Selecting from crystals of space group P2/c by formation energy

Among 13 crystals of space group P2/c, one with a formation energy of -0.69 eV/atom, within 0.10 eV/atom, is sought. Candidates are calculated one at a time with PBEsol in VASP.

Earlier calculations supply the mean nearest-neighbour distance of the candidates, which the table below collects.

\begin{tabular}{lr}
\hline
candidate & mean nearest-neighbour distance (Å) \\
\hline
NbInO4 & 1.954 \\
Ag2Au2Pt & 2.822 \\
TaInO4 & 1.967 \\
SnPb & 3.051 \\
TiNiSi4 & 2.413 \\
TiSiO4 & 1.813 \\
BiSb & 2.966 \\
Sc3InN4 & 2.211 \\
ZrNbSi4 & 2.570 \\
LuNbO4 & 1.960 \\
Co2CuPtO4 & 1.895 \\
FeNiB2 & 1.926 \\
Sc3AlN4 & 2.155 \\
\hline
\end{tabular}

The choice is guided by earlier results for crystals of space group P2/c, in which the formation energy is mostly higher where the mean nearest-neighbour distance is larger. The search starts with Sc3InN4, which gives -1.50 eV/atom. This result is too low, so a crystal with a larger mean nearest-neighbour distance is taken next: ZrNbSi4, with a mean nearest-neighbour distance of 2.570 Å. It gives -0.65 eV/atom. This crystal is therefore the one sought, found after two runs.